Using PBE in VASP, I search for the pressure that gives GaAl3N4 (P3m1) a volume per atom of 10.83 Å³, with a tolerance of 0.01 Å³. In this workflow I am limited to the settings 0, 1.5, 3 and 4.5 GPa.

The first run, at 0 GPa, gives 10.91 Å³.
So far the result has been too high. Pressure lowers the volume per atom, which is why I chose 1.5 GPa for the next run. The result was 10.83 Å³.
That is within the tolerance, so the search stops here.